Using WC in Elk, I calculated the minimum direct gap for one candidate at a time, to find which of 9 crystals of space group R3m reaches 3.1 eV within 0.1 eV. The calculations used crystal structures that had previously been relaxed with r2SCAN.

The table below lists the mean atomic mass of each candidate, which was known beforehand:

| candidate | mean atomic mass (u) |
|---|---|
| KNbSe3 | 74 |
| GaAlSb2 | 85 |
| BaTiO3 | 47 |
| KNbS3 | 46 |
| GaAlAs2 | 62 |
| CuSiSbS | 61 |
| KNbO3 | 36 |
| CuSiAsS | 50 |
| AlInAsP | 62 |

In earlier results for crystals of space group R3m, the mean atomic masses and minimum direct gaps mostly move in opposite directions, a higher mean atomic mass going with a smaller minimum direct gap. I used this when choosing among the candidates.

The first calculation, for KNbSe3, gave 0.6 eV. The result being too low, the next candidate was KNbO3, which has a lower mean atomic mass (36 u). It gave 3.2 eV. This is the crystal sought. The search took two runs in total.